We want to find, among 16 crystals of three elements, one with a mean nearest-neighbour distance of 2.0914 Å give or take 0.0300 Å. Each candidate is calculated in turn using CP2K with revPBE+D3(BJ).

We already have the mean atomic mass of all candidates. Here it is:

| candidate | structure | mean atomic mass (u) |
|---|---|---|
| InAlSb2 | P-4m2 | 96 |
| Mg5Zn2O7 | I4/mmm | 26 |
| TlPbBr3 | cubic perovskite | 130 |
| GaInAs2 | P-4m2 | 84 |
| SiGe2C | P-4m2 | 46 |
| GaInSb2 | P-4m2 | 107 |
| Ga4InAs5 | I-4m2 | 77 |
| AlGaF6 | R-3 | 26 |
| Ca5ZnO6 | P2/m | 30 |
| LiGaSe2 | Ima2 | 59 |
| LiBSe2 | P3m1 | 44 |
| Sn2SeS3 | Pmc2_1 | 69 |
| Al2AsP | R-3m | 40 |
| Si2GeN4 | Cc | 26 |
| Ga2AsP | P-4m2 | 61 |
| LiInO | P4/mmm | 46 |

For crystals of three elements, earlier calculations suggest that mean atomic mass and mean nearest-neighbour distance tend to rise together. The choice of the next candidate follows this trend.

1. For Si2GeN4, the first candidate, we get 1.7455 Å.
2. Below target. Going to a higher mean atomic mass, we calculate LiGaSe2 (59 u) and get 2.3787 Å.
3. From the last two results, a linear estimate gives a mean atomic mass of about 44 u. LiBSe2, at 44 u, is the closest remaining candidate, and the calculation gives 2.0869 Å.

This is the crystal we were looking for, and the search ends here.